**A wanted formation energy among crystals of space group Pmmm**

We calculate the formation energy of 9 crystals of space group Pmmm one after another, with PBEsol in Quantum ESPRESSO, until one lands within 0.09 eV/atom of -2.31 eV/atom.

Each candidate already has a calculated mean nearest-neighbour distance. The values are these:

```
candidate	mean nearest-neighbour distance (Å)
Ta3VC4	2.165
HfV2WO8	1.956
Ti4AlGa3	2.768
Fe2CoPd	2.445
Fe2CoNi3Pt2	2.549
YGa3N4	2.141
ZrTiO4	1.999
Ta3NbRu4	2.697
Nb2WMoO8	1.990
```

Earlier results for crystals of space group Pmmm show a trend: the mean nearest-neighbour distances and formation energies mostly rise together. This trend steers the choice of the next candidate. We start with Fe2CoNi3Pt2. Its formation energy comes out as -0.16 eV/atom. Since the value is too high, we choose Nb2WMoO8, whose mean nearest-neighbour distance is smaller at 1.990 Å. Its result is -2.27 eV/atom. The value falls within the tolerance, which makes this the crystal the search looks for.